Adjustment of the density of Zr3HfN4 (I4/mmm) by variation of share of N replaced by C

The aim is to find the share of N replaced by C at which the density of Zr3HfN4 (I4/mmm) reaches 8.50 g/cm³, within 0.04 g/cm³. This is determined by calculations with PBE in Quantum ESPRESSO 7.5. The runs are restricted to the settings 0, 37.5, 50, 75 and 100 %.

At 75 %, the first calculation yielded 8.21 g/cm³. A value below the target was obtained, and one run alone gives no direction, so 37.5 % was tried next, with the result 8.48 g/cm³. This is within the tolerance of the target, and the search was ended after two runs.